# A crystal with a chosen minimum direct gap, picked from films that contain zirconium

Question: which of 15 films that contain zirconium has a minimum direct gap of 2.9 eV, within 0.1 eV? The minimum direct gap is calculated with PBE in VASP, one candidate at a time. The table below gives the mean nearest-neighbour distance of every candidate. These values come from earlier calculations.

```
candidate       crystal structure                     film  mean nearest-neighbour distance (Å)
ZrHfTi2O8(100)              I-4m2                    3.4 Å                                1.870
ZrHfO4(110)                I4_1/a                    5.4 Å                                2.064
ZrHfC2(10-10)                R-3m                    3.8 Å                                2.172
ZrTiO4(010)              P2_12_12                    5.1 Å                                1.875
ZrGeTe4(110)               Cmc2_1                    7.7 Å                                2.737
Zr2Sn3O10(110)                  –   7 Å, Zr at the surface                                2.011
Zr5Se2O8(001)                   –  14 Å, Se at the surface                                2.149
ZrSiN2O(010)                   Cc                    8.6 Å                                1.723
Sr2ZrSnO6(100)               I4/m                    8.7 Å                                2.132
ZrHf3O8(010)                 Immm                    6.9 Å                                1.996
ZrCoSb(110)          half-Heusler                    4.3 Å                                2.419
ZrSnSe4(110)                 Imma                    8.2 Å                                2.603
MgZrN2(10-10)                R-3m                    3.7 Å                                2.020
MgZrO3(11-20)                 R3c                    5.3 Å                                1.985
CaZrPN(11-20)                 R3m                    5.3 Å                                2.267
```

For films that contain zirconium, earlier results indicate that the minimum direct gap is mostly smaller where the mean nearest-neighbour distance is larger. The search uses this to decide which candidate to try.

1. The search starts with ZrCoSb(110). The result is 0.3 eV.
2. Too low. Next is a crystal with a smaller mean nearest-neighbour distance, ZrHfTi2O8(100) at 1.870 Å. Result: 3.3 eV.
3. By a straight line through the two latest results, the target lies near a mean nearest-neighbour distance of 1.943 Å. MgZrO3(11-20) is closest among the rest, at 1.985 Å, and gives 4.2 eV.
4. For MgZrO3(11-20), the value moved the wrong way. The mean nearest-neighbour distance is not the only factor. The search goes on. With the value too high, CaZrPN(11-20) comes next for its larger mean nearest-neighbour distance of 2.267 Å, and it gives 1.2 eV.
5. The last two results, joined by a straight line, point to a mean nearest-neighbour distance of about 2.107 Å. Sr2ZrSnO6(100), at 2.132 Å, is the closest left. It gives 2.5 eV.
6. Linear estimate: a mean nearest-neighbour distance of about 2.090 Å. Nearest remaining candidate: ZrHfO4(110), with 2.064 Å. Result: 2.9 eV.

That matches 2.9 eV. Search done after six runs.